Tuning the mean nearest-neighbour distance of Rb2Te (antifluorite) by strain along [001] under uniaxial stress

Calculations with PBEsol in Quantum ESPRESSO were used to determine at which strain along [001] under uniaxial stress the mean nearest-neighbour distance of Rb2Te (antifluorite) came to 3.646 Å, within 0.001 Å. Only the settings -3, -2, -1 and 0 % were available for the runs.

At 0 %, the first run gave 3.651 Å.

Because stretching a crystal usually moves its atoms apart, and the value obtained so far was too high, the appropriate next setting was −1 %. It gave 3.646 Å.

This met the target within the tolerance, which concluded the search.